The aim of this part of the work was to locate the pressure for which the minimum direct gap of SrCaTi2O6 (I-42m) equals 2.348 eV within a tolerance of 0.005 eV. The calculations were carried out with PBE in CP2K 2026.2. Structural relaxation had been carried out separately with PBEsol before the properties were computed. Since runs are possible only at 0, 2, 4 and 6 GPa, the answer is restricted to these values.

The first calculation, at 6 GPa, gives 2.376 eV. With the first run at the edge of the range giving too high a value, the search could continue in one direction only, and the run at 2 GPa then gave 2.317 eV. The straight line defined by the last two results crosses the target at approximately 4.1 GPa, so the next run was made at 4 GPa, the nearest available setting. It yields 2.348 eV. This is close enough to the target of 2.348 eV to fall within the tolerance, which ended the search.